This section looks for a volume per atom of 22.0 Å³ among 11 crystals of three elements, with a tolerance of 0.5 Å³. Calculations use LDA in ABINIT and are done one by one.

The mean atomic mass of each candidate is already known. It is listed below.

```
candidate	structure	mean atomic mass (u)
CaAuAs	half-Heusler	103.99
AlIn3O6	R3	46.74
Al3BN4	P3m1	18.47
RuOsSi2	P4/mmm	86.87
ZrGe3O8	P2/m	36.43
Ga3AlN4	P-43m	36.52
BaPbF4	P4/mmm	70.09
Si3SnO8	Cmmm	27.58
GaIn3N4	P-4m2	58.78
LiMgBi	half-Heusler	80.08
TaNbNi2	P4/mmm	97.81
```

In earlier results for crystals of three elements, mean atomic mass and volume per atom mostly rise together. We pick candidates with this in mind.

We start with TaNbNi2, which gives 13.4 Å³. This is too low. A crystal with a higher mean atomic mass is next: CaAuAs, with 103.99 u. It gives 21.9 Å³. This crystal matches the target. No further candidates are needed.